Suppose we need the volume per atom of AgAuSb2 (Cmmm) to be 20.619 Å³, within 0.060 Å³. We find the pressure that achieves this by calculating with LDA in VASP 6.6.1 at one setting after another. Runs were not possible at arbitrary settings. We could use 0, 1.5, 3 and 4.5 GPa and no others.

At 3 GPa, the starting point, the calculation yields 20.820 Å³. The result so far is too high. Since pressure lowers the volume per atom, the next setting should lie on the side that corrects this, so we ran 4.5 GPa, which gave 20.497 Å³. The target of 20.619 Å³ falls between the results of the neighbouring settings 3 GPa and 4.5 GPa. Because neither result is within the tolerance and there is nothing in between to try, the search ends here. The closest result, 20.497 Å³, comes from 4.5 GPa. A straight-line estimate between the two gives about 3.9 GPa.